Matching a wanted longitudinal speed of sound among crystals of space group P4/mmm

The search covers 12 crystals of space group P4/mmm, looking for one with a longitudinal speed of sound of 6.46 km/s, within 0.10 km/s. Each candidate is calculated separately with SevenNet-l3i5 in SevenNet. The mean atomic mass of every candidate is already known and listed below.

| candidate | mean atomic mass (u) |
|---|---|
| Mn2Ni5Pt | 75 |
| NaLaRu2O6 | 46 |
| BaSrTi2S6 | 51 |
| NaNb4O5F | 45 |
| KLaHf2O6 | 63 |
| Ba2NbFeO6 | 52 |
| LaYAl2O6 | 38 |
| Ba3MgP2O | 73 |
| La3TiAl2O9 | 44 |
| Y2InCu | 89 |
| Mn2CrGaN | 49 |
| Ba2HfGeO6 | 62 |

Earlier results for crystals of space group P4/mmm show that those with a higher mean atomic mass mostly have a lower longitudinal speed of sound. This guides the choice of the next candidate.

The search starts with LaYAl2O6, whose longitudinal speed of sound turns out to be 7.74 km/s. The result is too high. Aiming lower, we pick a candidate with a higher mean atomic mass, namely Ba2NbFeO6 with 52 u, and obtain 6.36 km/s. That matches the target of 6.46 km/s within the tolerance, so the search ends with this crystal.